For NaAgHgO2 (I4mm), the pressure is to be found at which the mean nearest-neighbour distance equals 2.1161 Å within 0.0020 Å. To this end, a series of calculations is performed in Quantum ESPRESSO 7.5 with PBEsol. Runs were possible at 0, 2.5, 5 and 7.5 GPa only, and the discussion below is confined to these settings.

The search begins at 0 GPa, where the result is 2.1402 Å.

At 5 GPa, the calculation gives 2.1150 Å. This setting was selected because the preceding value was too high and because pressure usually brings the atoms closer together.

This lies within the tolerance, and the search therefore ends after two runs.

By interpolation between the results, the setting for exactly 2.1161 Å is estimated at about 4.78 GPa.